Using PET-OMAD-S in UPET, runs on ZnS (zinc blende) are made at several values of share of Zn replaced by Be until the bulk modulus comes to 83.8 GPa, within 0.8 GPa. Only the settings 0, 25, 50, 75 and 100 % were available for the calculations.

A first calculation was made at 75 %. It gave 88.0 GPa. The value exceeds the target, and one run alone does not indicate the direction. A second run at 25 % gave 80.0 GPa. A straight line through the last two runs reaches the target at about 49 %. The nearest available setting, 50 %, gave 84.1 GPa. The result agrees with the target of 83.8 GPa within the tolerance, so no further runs are needed. The search took three runs.